## Target uniaxial stress of Sr3LaTaAl3O12 (Amm2) and the corresponding strain along [100] under uniaxial stress

A uniaxial stress of -1.6 GPa, within 0.4 GPa, was sought for Sr3LaTaAl3O12 (Amm2) by varying the strain along [100] under uniaxial stress. All runs were performed with MACE-MPA-0 in MACE. No settings other than -1.6, -0.8, +0.8 and +1.6 % can be used in the calculations.

Initially, a value of -4.0 GPa was obtained at -1.6 %.
Because more stretching needs more tensile stress, a value that is too low indicates on which side the next setting should lie. Accordingly, -0.8 % was tried, with a result of -1.9 GPa.
This result is within the tolerance, so the search was concluded.